We search among 13 films that contain magnesium for one with an ionisation energy of 6.499 eV within 0.200 eV, computing one candidate after the other with PBEsol in SIESTA. We take the crystal structures from an earlier relaxation with PBE.

We start from the band gap of the candidates, which earlier calculations provide and the following table shows.

```
candidate        crystal structure                     film  band gap (eV)
MgWO4(001)                    P2/c                    7.5 Å          2.706
MgNb2O6(100)               P-42_1m                    7.1 Å          2.762
SrCa2MgPb2(100)             Pmn2_1                    5.1 Å          0.340
MgBe2Pb2S5(100)               C2/m                   19.3 Å          0.378
Mg4TeSe3(11-20)                R3m                    6.5 Å          2.392
SrMgS2(001)                      –  12 Å, Mg at the surface          1.764
MgZn4Te4Se(100)               Imm2                    6.5 Å          1.619
MgZnO2(11-20)                 R-3m                    6.1 Å          0.905
CsMgCl3(11-20)            P6_3/mmc                   11.2 Å          4.870
MgSnP2(110)                  I-42d                    8.4 Å          1.074
Mg2SeS(11-20)                 P3m1                    6.2 Å          2.900
Mg3CdO4(010)                  C2/m                    6.2 Å          0.929
Mg2CdO3(10-10)               P-3m1                    5.4 Å          0.195
```

We let earlier results guide the choice: for films that contain magnesium, the ionisation energy is mostly higher where the band gap is larger.

The first candidate is MgZnO2(11-20), and its ionisation energy comes out as 4.800 eV. Too low, so we turn to a larger band gap and pick Mg4TeSe3(11-20) (2.392 eV). The result is 5.551 eV. Since the value is too low, we choose Mg2SeS(11-20), with a larger band gap of 2.900 eV, and obtain 5.838 eV. The result falls short of the target. Next comes CsMgCl3(11-20), whose band gap is larger at 4.870 eV, and it yields 6.497 eV. This meets the target 6.499 eV, so this crystal is the one we look for. The search ends after four runs.